The lattice parameter c of Pt2Si (I4/mmm) as a function of pressure

At which pressure the lattice parameter c of Pt2Si (I4/mmm) reaches 5.974 Å, within 0.004 Å, is determined below by a series of RPBE calculations in VASP. The available runs are restricted to the settings 0, 1.5, 3 and 6 GPa.

A first calculation at 3 GPa gives 6.012 Å. As the current value is too high and pressure usually shortens the lattice parameters, the search moves to 6 GPa. The result there is 5.975 Å. This meets the target within the tolerance, and the search is concluded.